The pressure is sought at which the mean nearest-neighbour distance of ZnPbTe2 (R-3m) comes to 2.895 Å (tolerance 0.003 Å). Method: PBEsol in GPAW. Only the settings 0, 1, 2, 3 and 4 GPa are available for runs.

At 0 GPa: 2.945 Å. So far the value is too high, and pressure usually brings the atoms closer together. This points to 1 GPa, giving 2.927 Å. Drawing a straight line through the last two results gives roughly 2.8 GPa. The closest setting, 3 GPa, yields 2.895 Å. The result is close enough to 2.895 Å, so the search is complete after three runs.